The task is to find which of 13 films with (100) faces has an ionisation energy of 7.79 eV, within 0.10 eV. The ionisation energy is calculated one candidate at a time with PBE0@PBE in GPAW. The structures were not relaxed with the same method. That step had been done with PBEsol beforehand. Here is the band gap of each candidate, taken from earlier calculations:

```
candidate        crystal structure                    film  band gap (eV)
NbPO5(100)                  P4/nmm                  16.1 Å          5.201
Al4N3F3(100)                    C2                  16.2 Å          3.717
MgZn4S5(100)                   I-4                  17.1 Å          3.470
Li3PS4(100)                  I-42m                   5.5 Å          4.611
LiSbBr2F2(100)              Pmn2_1                   3.9 Å          4.841
Ga3SbAs2(100)                 Imm2                   4.1 Å          2.715
GaPO4(100)                     I-4                   7.4 Å          5.862
YPO4(100)                        –  10 Å, O at the surface          7.560
Li3Al2GaO6(100)               C2/m                  13.0 Å          4.906
Al2InAsP2(100)                Imm2                   6.0 Å          1.798
LaTaSi2O8(100)               I-4m2                  10.3 Å          5.695
Ga5SbAs4(100)                 Imm2                   8.2 Å          2.149
Pb4TeSe2S(100)                C2/m                  14.2 Å          2.091
```

The choice is guided by earlier results for films with (100) faces: in those, a larger band gap mostly came with a higher ionisation energy.

I started with Al2InAsP2(100), which gives 6.18 eV.

The result is below the target. I therefore moved to a crystal with a larger band gap, namely Al4N3F3(100) (3.717 eV), which gives 6.12 eV.

The rule of thumb did not hold for Al4N3F3(100), whose value moved away from the target. The band gap is only part of the picture, and the search goes on. Since the value falls short, the next candidate is LaTaSi2O8(100), whose band gap of 5.695 eV is larger. The result is 8.57 eV.

Drawing a straight line through the last two points, the target should lie near a band gap of 5.065 eV. The closest remaining candidate is NbPO5(100) at 5.201 eV, which gives 9.33 eV.

This time the rule of thumb failed: NbPO5(100) ended up further from the target. Clearly there is more to it than the band gap, but the search continues. Since the result is above the target, the next candidate should have a smaller band gap. We choose Li3PS4(100) (4.611 eV), which gives 6.81 eV.

A linear estimate from the last two runs gives a band gap of roughly 4.840 eV. The nearest crystal still available is LiSbBr2F2(100) (4.841 eV), with a result of 7.85 eV.

This crystal is the answer, since its result is within the tolerance of the target.